This entry determines, by calculations with PBEsol in the unnamed plane-wave code, the strain along [001] under uniaxial stress that brings the band gap of BaLiAgGeSe4 (I-4) to 0.659 eV within 0.004 eV. The settings open to calculation are restricted to 0, +1, +2 and +3 %.

Starting at +1 %, one obtains 0.630 eV. The result lies below the target. To learn which way to go, a second calculation is made at 0 %, giving 0.605 eV. Linear estimation from the last two runs suggests +2.2 %. Taking the nearest available setting, +2 %, one obtains 0.658 eV. The result meets the target within the tolerance, and the search stops here, after three runs.

The runs described above are listed below in the order in which they were carried out.

| strain (%) | band gap (eV) |
|---|---|
| 1 | 0.630 |
| 0 | 0.605 |
| 2 | 0.658 |